At which pressure does the Fermi velocity of Os (hcp) reach 8.217 ×10⁵ m/s, within 0.008 ×10⁵ m/s? This is determined by calculations with r2SCAN in VASP. No settings other than 0, 2.5, 5 and 7.5 GPa were considered in the calculations.

A first run is made at 7.5 GPa. It gives 8.387 ×10⁵ m/s. The extreme setting used first gave too high a value. Consequently, only the settings on one side were left to be tried, and the run with 5 GPa followed, yielding 8.332 ×10⁵ m/s. By a linear estimate from the last two runs, the target lies at about -0.2 GPa. The run is made at the nearest available setting, 0 GPa, and gives 8.217 ×10⁵ m/s. The deviation from the target is within the tolerance. The search was therefore closed.